Task: find the pressure that brings the change in volume per atom of NaLaSn2O6 (Fm-3m) to -2.516 %. The result may deviate by 0.200 %. We compute with r2SCAN in the unnamed plane-wave code. Only the following settings can be computed: 2.5, 5, 7.5 and 10 GPa.

At 10 GPa, the first run yields -4.930 %. An extreme setting was tried first. The value there is too low. Only one direction is left open. Setting 7.5 GPa is run next. It yields -3.818 %. Draw a straight line through the last two points. It meets the target near 4.6 GPa. At 5 GPa, the closest setting, we get -2.632 %. This is close enough. The search is complete after three runs.